The longitudinal speed of sound is to be calculated, candidate by candidate, for 8 crystals that contain iridium until one matches 4.83 km/s within 0.03 km/s. All runs use SevenNet-l3i5 in SevenNet.

Earlier calculations give the volume per atom of each candidate:

| candidate | structure | volume per atom (Å³) |
|---|---|---|
| CoCuAgIr | P3m1 | 13.962 |
| NiPd3Ir2Si3 | Pm | 13.852 |
| Co5Ir | C2/m | 11.604 |
| NiIrSi4 | R-3m | 14.614 |
| Al12Ni2Rh6Ir3Ru | Fmm2 | 13.399 |
| Pd3Ir | Cu3Au type | 15.201 |
| Al12Ni2Rh6IrRu3 | Fmm2 | 13.342 |
| TaCuIr2 | P4/mmm | 14.773 |

Guided by earlier results for crystals that contain iridium, in which the longitudinal speed of sound is mostly lower where the volume per atom is larger, the search proceeds accordingly. The first candidate is Pd3Ir, with a longitudinal speed of sound of 4.63 km/s. Since the value lies below the target, we choose TaCuIr2, a crystal with a smaller volume per atom (14.773 Å³). It returns 4.65 km/s. The result falls short of the target. We turn to NiIrSi4, whose volume per atom is smaller at 14.614 Å³, and obtain 4.82 km/s. No further candidates need to be examined, since this crystal meets the tolerance.